This search looks for the biaxial strain in the (0001) plane that gives SnPbBi2 (P3m1) a density of 8.05 g/cm³, within 0.01 g/cm³. Each run is a calculation with PBE in VASP 6.6.1. The calculations could be run only at -0.75, 0, +0.75 and +1.5 %.

We start at +1.5 %. The result is 7.82 g/cm³. A known effect guides the next step: stretching a crystal usually lowers its density. The value so far is too low. So the search moves to +0.75 %. That run gives 7.90 g/cm³.

A linear estimate from the last two runs puts the target near -0.66 %. We run at -0.75 %, the nearest setting. The result is 8.05 g/cm³. The value falls within the tolerance. With three runs, the search is complete.

The table that follows sums up the runs, from first to last.

```
strain (%),density (g/cm³)
1.5,7.82
0.75,7.90
-0.75,8.05
```